We look for a density of 9.20 g/cm³, within 0.20 g/cm³, among 11 crystals that contain nickel. The density is calculated with RPBE in Quantum ESPRESSO, one candidate at a time. We do not need to calculate the mean atomic mass. It is known for all candidates:

```
candidate,mean atomic mass (u)
HfNi2 (cubic Laves),98.63
NiB (NiAs type),34.75
NiSi2 (fluorite),38.29
ZrNi2 (cubic Laves),69.54
Al3Ni2Rh (P-3m1),50.21
NiCu (P4/mmm),61.12
Fe2CoNi (P-6m2),57.33
ScNi2 (cubic Laves),54.11
NiSiGe (half-Heusler),53.14
Ni2AgSn (Heusler),85.99
TaNi2Ru (P4/mmm),99.85
```

Earlier results give us a rule of thumb for crystals that contain nickel. When the mean atomic mass is higher, the density is mostly higher too. This guides which candidate we try.

The first candidate is ZrNi2. Its density comes out as 7.96 g/cm³. This is too low, so we go to a crystal with a higher mean atomic mass. That is Ni2AgSn, with 85.99 u. Its result is 9.31 g/cm³. The calculation for Ni2AgSn gives 9.31 g/cm³, which meets the target. The search took two runs.